Target for WSeS (single layer): a maximum zone-centre phonon frequency without LO shift of 419.61 cm⁻¹, within 0.60 cm⁻¹. I vary the biaxial strain in its plane and calculate each setting with PBEsol in GPAW. My calculations are restricted to -1.6, -0.8, 0, +0.8 and +1.6 %, so the answer has to come from those runs.

I start at +1.6 %, which gives 412.63 cm⁻¹. With the first run at an end of the range and its value too low, only settings on one side remain. I tried 0 % and got 419.20 cm⁻¹. That is within the tolerance. At 0 % the value is 419.20 cm⁻¹, reached after two runs.